The aim is to find the biaxial strain in the (010) plane at which SiSn3O8 (Pmmm) has a mean nearest-neighbour distance of 1.9534 Å, to within 0.0010 Å. The runs use PBE in the unnamed plane-wave code. We can only run the calculations at -2, -1, 0, +1 and +2 %.

The first run, at +1 %, gives 1.9755 Å. Our value is too high, and stretching a crystal usually moves its atoms apart. The search therefore moves to -1 %, where we get 1.9612 Å. The linear estimate from the last two runs puts the target near -2.1 %. We run at -2 %, the closest setting available, and get 1.9529 Å. This is within the tolerance, so the search ends here.